Calculations with PET-OMat-S in UPET are used to find which of 12 crystals of space group Cm that contain sulfur has a density of 4.810 g/cm³ to within 0.100 g/cm³, treating one candidate at a time. The mean atomic mass is already known for each candidate and is listed in the following table.

```
candidate,mean atomic mass (u)
Zn5HgTe5S,99.80
Cu2AuAsSe3S,83.49
LiCo2S2O2,31.56
ZrSeS,67.42
MgPb4SeS4,106.03
ZnIn2SeS3,67.17
MgZnCd2S4,55.34
Mg3Cd3SeS5,54.12
Sn2Pb3Se3S2,116.01
MgCd5S6,64.89
Ag2As2Se3S3,69.87
GeSnTeS,87.75
```

The choice of the next candidate is guided by earlier results for crystals of space group Cm that contain sulfur, in which a higher mean atomic mass is mostly accompanied by a higher density.

The search starts with MgCd5S6, for which the calculation gives 4.202 g/cm³. Because the result lies below the target, the choice falls on a crystal with a higher mean atomic mass, namely Ag2As2Se3S3 (69.87 u). The calculated value is 4.519 g/cm³. To bring the result up, a candidate with a higher mean atomic mass is needed. The next calculation is for Cu2AuAsSe3S, with a mean atomic mass of 83.49 u, and gives 6.116 g/cm³. No remaining candidate has a mean atomic mass in the range indicated by the search, from 69.87 u to 83.49 u, and the search is therefore closed. That range follows from the results so far together with the rule applied throughout. Of the crystals computed, Ag2As2Se3S3 came closest, with 4.519 g/cm³.